Finding the share of In replaced by Al that gives In6SbAs4P (Cm) a chosen lattice parameter c

We want to find the share of In replaced by Al at which In6SbAs4P (Cm) has a lattice parameter c of 6.811 Å, within 0.020 Å. To find it, we use calculations with SevenNet-0, carried out in SevenNet 0.13.0. Calculations are available only at the following settings: 0, 33.3, 50, 83.3 and 100 %.

The search begins at 0 %, where the result is 7.195 Å. Since the first run already sat at one end of the range of settings and its value was too high, the remaining candidates all lie on one side of it. Of these, 50 % comes next, and it gives 6.949 Å. From a straight line through the two most recent results, the target lies at about 78 %. So the next run is at 83.3 %, the nearest available setting. It gives 6.799 Å. This is within the tolerance of the target, so the search ends here.